Screening crystals that contain lanthanum for a target entropy at 298 K

Among 13 crystals that contain lanthanum, the aim is an entropy at 298 K of 29.54 J/(K·mol of atoms) within 0.90 J/(K·mol of atoms). Candidates are calculated one after another with PET-OMAD-S in UPET 0.3.1.

The following table lists the known mean atomic mass of every candidate.

| candidate | mean atomic mass (u) |
|---|---|
| LaRh2Si2 (I4/mmm) | 80 |
| La4P3Te (Pm-3m) | 97 |
| LaRu2As2 (I4/mmm) | 98 |
| RbLaSe2 (R-3m) | 96 |
| LaNi2 (cubic Laves) | 85 |
| La2SO2 (P-3m1) | 68 |
| La4PS3 (Pm-3m) | 85 |
| LaYNb2O8 (C2) | 45 |
| La2SeO2 (P-3m1) | 78 |
| NaLaS2 (R-3m) | 57 |
| LaAuSb2 (P4/nmm) | 145 |
| LaOF (R-3m) | 58 |
| LaIn3 (Cu3Au type) | 121 |

Earlier results for crystals that contain lanthanum show that those with a higher mean atomic mass mostly also have a higher entropy at 298 K. This guides the choice of candidates.

For LaOF, the first candidate, the result is 25.28 J/(K·mol of atoms).

For La2SO2, chosen for its higher mean atomic mass of 68 u after a result that was too low, the calculation gives 29.13 J/(K·mol of atoms).

Since the result falls within the tolerance of the target, this crystal is the answer and the search ends.